## Picking a candidate from films that contain silicon by work function

We are looking among 10 films that contain silicon for one with a work function of 3.00 eV, give or take 0.04 eV. Candidates are calculated one by one with r2SCAN+SOC in the unnamed code. The mean nearest-neighbour distance for each candidate is already known from earlier calculations:

```
candidate          crystal structure                    film  mean nearest-neighbour distance (Å)
YCu2Si2(100)                  I4/mmm                   5.9 Å                                2.462
Ti2ReWSi2(10-10)                   –   8 Å, W at the surface                                2.490
Si6GeC(11-20)                    R3m                   7.4 Å                                2.162
Ti2ReMoSi2(10-10)                  –  8 Å, Mo at the surface                                2.481
TiRu2Si(110)                 Heusler                  14.7 Å                                2.545
TiReSi(10-10)                      –  8 Å, Re at the surface                                2.480
BaSi2(10-11)                  P6/mmm                  11.6 Å                                2.703
PdPtSi2(010)                  Pmc2_1                   6.0 Å                                2.366
Zr2WSi2(100)                  P4/mbm                   6.7 Å                                2.588
Ti2CoReSi2(10-10)                  –  8 Å, Co at the surface                                2.405
```

Earlier work on films that contain silicon gives a useful rule of thumb: larger mean nearest-neighbour distance, mostly smaller work function. That is what steers the next pick. We start with Ti2ReWSi2(10-10). Its work function is 4.60 eV. Above target, so on to BaSi2(10-11), where the mean nearest-neighbour distance is larger (2.703 Å). It gives 3.00 eV. The search is done, since this crystal is the match. Total: two runs.